We determine, through calculations with vdW-DF-cx in SIESTA, the biaxial strain in the (0001) plane at which the density of AlCuAsCl (R3m) equals 3.91 g/cm³ within 0.01 g/cm³. Only the settings -2.4, -1.2, 0, +1.2 and +2.4 % were available for the calculations, and any answer must be drawn from them.

We begin at 0 %, which yields 3.79 g/cm³.

The value so far was too low. Because stretching a crystal usually lowers its density, the next run used -2.4 %, which gave 3.91 g/cm³. The value is therefore acceptable, and the search concludes after two runs in total.